Finding a set maximum zone-centre phonon frequency without LO shift among crystals of space group P6_3/mmc

Question: which of 12 crystals of space group P6_3/mmc has a maximum zone-centre phonon frequency without LO shift of 129.41 cm⁻¹, within 20.00 cm⁻¹? The maximum zone-centre phonon frequency without LO shift is calculated with PBEsol in the unnamed code, one candidate at a time.

Known mean nearest-neighbour distance, taken from earlier calculations, per candidate:

```
candidate  mean nearest-neighbour distance (Å)
AlCuSe2                                 2.3158
LaCuO2                                  1.9475
BaNiS3                                  2.4588
AlBiO3                                  1.9648
Al2GeC                                  2.2422
V2SnC                                   2.2357
ZnAgN                                   2.2266
ThHg2                                   2.9651
Ti2InB                                  2.3968
Sc2Si                                   2.7736
Zr2RuN                                  2.3882
Al3SiC2                                 2.1637
```

For crystals of space group P6_3/mmc, earlier results indicate that the maximum zone-centre phonon frequency without LO shift is mostly lower where the mean nearest-neighbour distance is larger. The search uses this to decide which candidate to try.

Run 1 is AlBiO3. Its maximum zone-centre phonon frequency without LO shift comes out as 808.97 cm⁻¹. This is too high. The next candidate is ThHg2, whose mean nearest-neighbour distance is larger, at 2.9651 Å. It gives 135.27 cm⁻¹. That matches 129.41 cm⁻¹. Search done after two runs.